Using VASP with PBEsol0, we calculate the band gap of 12 crystals of two elements one at a time until one comes within 0.30 eV of 6.27 eV. The geometries were taken from an earlier relaxation carried out with r2SCAN.

For guidance, the table below gives the known mean atomic mass of every candidate.

```
candidate	structure	mean atomic mass (u)
NaCl	rock salt	29.2
SiO2	rutile	20.0
SiO2	I-42d	20.0
BaO	P4_2/mnm	76.7
ZnS	NiAs type	48.7
TaTe4	P4/mcc	138.3
ZrO2	fluorite	41.1
ZnS	wurtzite	48.7
HfO2	Pca2_1	70.2
MgSe	rock salt	51.6
TiO2	Pbcn	26.6
GeC	P3m1	42.3
```

The choice is guided by earlier results for crystals of two elements: those whose mean atomic mass is higher mostly have a band gap that is smaller.

1. First up is BaO, which gives 3.53 eV.
2. That is too low, so we turn to a crystal with a lower mean atomic mass: GeC, whose mean atomic mass is 42.3 u. It gives 3.57 eV.
3. Too low, so a lower mean atomic mass is called for. The next choice is SiO2 (rutile), at 20.0 u, and it yields 8.38 eV.
4. The last two results, joined by a straight line, suggest a mean atomic mass of about 29.8 u. The closest remaining match is NaCl, with 29.2 u, giving 7.16 eV.
5. A linear estimate through the two most recent results gives a mean atomic mass of about 35.9 u. Of the candidates still available, ZrO2 lies nearest at 41.1 u, and its result is 5.71 eV.

Taken together, the results and the rule behind the search suggest that the wanted crystal has a mean atomic mass somewhere between 29.2 u and 41.1 u. Among the candidates not yet tried, there is none in that range, and so the search closes without a match. Of everything computed, ZrO2's 5.71 eV came nearest.